The question is this. At which strain along [1-100] under uniaxial stress does the mean nearest-neighbour distance of Zn2Cd3Se2S3 (R3m) reach 2.4452 Å, within 0.0010 Å? We answer it with calculations using Stillinger-Weber in LAMMPS 22 Jul 2025. The available settings are limited to -4.5, -3, -1.5 and 0 %. Other settings cannot be computed.

Our first run is at -4.5 %. It yields 2.4157 Å.

Here the result is too low. Since stretching a crystal usually moves its atoms apart, we can tell where to look rather than guess. The next run uses -1.5 %, and it yields 2.4347 Å.

From the last two points, a straight line predicts the target at roughly +0.2 %. At 0 %, the nearest available setting, we get 2.4450 Å.

That value is near enough to the target, so we stop after three runs.